For Ti3Co3Si2Ge (P-6), the strain along [1-100] under uniaxial stress is sought at which the mean nearest-neighbour distance comes to 2.3750 Å, with a tolerance of 0.0007 Å. Each run uses LDA as implemented in Quantum ESPRESSO. The available runs are restricted to the settings -2.4, -1.2, 0, +1.2 and +2.4 %.

Starting at +1.2 %, the calculation returns 2.3766 Å.
It is known that stretching a crystal usually moves its atoms apart. With the present value too high, the appropriate next setting is 0 %, and it gives 2.3731 Å.
Neither 0 % nor +1.2 %, which are neighbours among the available settings, gives a result within the tolerance, although the target of 2.3750 Å lies between them. The nearest is +1.2 % with 2.3766 Å. Interpolating linearly, the target would be reached at about +0.7 %.